Finding the strain along [001] under uniaxial stress at which FeS2 (Pnnm) attains a chosen volume per atom

Using PBE in VASP, I searched for the strain along [001] under uniaxial stress at which the calculated volume per atom of FeS2 (Pnnm) equals 13.63 Å³ to within 0.01 Å³. Calculations can be carried out only at the following settings: -0.8, 0, +0.8 and +1.6 %.

My first run used 0 % and gave a value of 13.56 Å³.

The value obtained so far was too low. Since stretching a crystal usually gives it more volume, I chose +0.8 % as the next setting, which gave 13.63 Å³.

This lies within the tolerance around the target of 13.63 Å³, so I ended the search after two runs.